So here's the problem: for Al2AsP (Cm), what share of Al replaced by Cd gives a maximum gap near the Fermi level of 1.20 eV, to within 0.03 eV? We'll work it out with r2SCAN calculations in VASP 6.6.1. The set of possible runs is limited to 0, 5.56, 8.33 and 16.67 %.

Our first setting is 8.33 %, and it gives 1.39 eV. That's too high, but one run doesn't tell us which way to go, so we try 0 % next. It gives 1.78 eV. Since the step went the wrong way, the next run goes to the other side, at 16.67 %, and gives 1.19 eV. Since this is within the tolerance of the target value, there is no need for another run. If we interpolate between the runs, exactly 1.20 eV would come at about 16.25 %.